For ScAl3N4 (Pm-3m), the task is to tune the strain along [110] under uniaxial stress until the minimum direct gap is 4.00 eV, within 0.01 eV. Each setting is calculated with GLLB-SC in GPAW 26.7.0. Before these calculations, the structures had already been relaxed with PBEsol. Only the settings 0, +1, +2 and +3 % are available for runs.

At 0 %, the starting point, the result is 4.15 eV.

The first run already used the setting at the end of the range, and its value came out too high. Only settings on one side remain, so the next run used +1 %, which gave 4.09 eV.

The last step went the right way but not far enough, so the next run is at +2 %, further on. It gives 4.00 eV.

This lies close enough to the target value of 4.00 eV, so no further runs are needed.